We seek the strain along [110] under uniaxial stress at which GaP (zinc blende) attains a volume per atom of 19.684 Å³ to within 0.020 Å³, determining it through LDA calculations in SIESTA. It should be kept in mind that the available settings are limited to -2, -1, 0, +1 and +2 %.

The search begins at 0 %, where the result is 19.896 Å³.

The result so far was too high, and since stretching a crystal usually gives it more volume, the next run used -2 %, which gave 19.674 Å³.

This lies within the tolerance, and the search ended there.

Interpolated between the runs, the setting for a value of precisely 19.684 Å³ is about -1.91 %.